### Strain along [010] under uniaxial stress needed for a given mean nearest-neighbour distance in Al8AsP7 (Pmm2)

Which strain along [010] under uniaxial stress gives Al8AsP7 (Pmm2) a mean nearest-neighbour distance of 2.381 Å, within 0.001 Å? Runs with PBE in VASP 6.6.1 settle it. The search is limited to -1, 0, +1 and +2 %, as runs at other settings are not possible.

At 0 % the result is 2.388 Å. The current value is too high. It is known that stretching a crystal usually moves its atoms apart. This points to -1 %, and the run there gives 2.381 Å. That result is close enough to 2.381 Å. The search stops after two runs.